A target mean nearest-neighbour distance for Ta2O5 (C2/c) and the thickness of a film with (001) faces that yields it

We vary the thickness of a film with (001) faces for Ta2O5 (C2/c). The goal is a mean nearest-neighbour distance of 1.8784 Å, within 0.0020 Å. The calculations use r2SCAN in VASP. The calculations can be done only at 5.4, 8.1, 10.7 and 13.4 Å.

At 5.4 Å, the first run gives 1.8293 Å. The first run sits at one end of the available settings. Its value is too low. Settings on one side remain to be tried. Next comes 10.7 Å, with a result of 1.8628 Å. We moved toward the target but did not reach it. We continue to 13.4 Å. This gives 1.8783 Å. This result matches 1.8784 Å within the tolerance. So the search is complete.